Our task is to find the pressure for which the elastic constant C44 of ZrB2 (P6/mmm) comes to 239.7 GPa, allowing a deviation of 2.0 GPa. The calculations are done with PET-OMAD-S in UPET 0.3.1. The available settings are 0, 2.5, 5, 7.5 and 10 GPa. Any answer therefore has to be one of these values.

The first run, at 0 GPa, gives 222.7 GPa. We started at the edge of the range of settings. That result was too low, which left only the settings on one side as candidates. Of these, 2.5 GPa came next, with a result of 230.5 GPa.

Assuming the result changes linearly through the last two runs, the target lies at about 5.4 GPa. Using the nearest possible setting, 5 GPa, we obtain 238.3 GPa. The value is within the tolerance, which completes the search after three runs.